# Finding the biaxial strain in the (0001) plane at which SrMg2N2 (P-3m1) reaches a given maximum zone-centre phonon frequency without LO shift

Using PBE in VASP 6.6.1, we search for the biaxial strain in the (0001) plane at which the maximum zone-centre phonon frequency without LO shift of SrMg2N2 (P-3m1) lies within 1 cm⁻¹ of 494 cm⁻¹. The setting cannot be varied freely here, because results can be obtained at -3.6, -2.4, -1.2 and 0 % and at no other values.

The first run, at 0 %, gives 476 cm⁻¹. The value from the first run, made at an extreme setting, is too low. Because no setting lies further out on that side, the search must turn toward the others, and the next run, with -2.4 %, gives 488 cm⁻¹.

A linear estimate from the last two points puts the target at roughly -3.6 %, so the next run is at -3.6 %, the nearest setting we can use. It yields 494 cm⁻¹. This falls within the tolerance, and with it the search ends after three runs in all.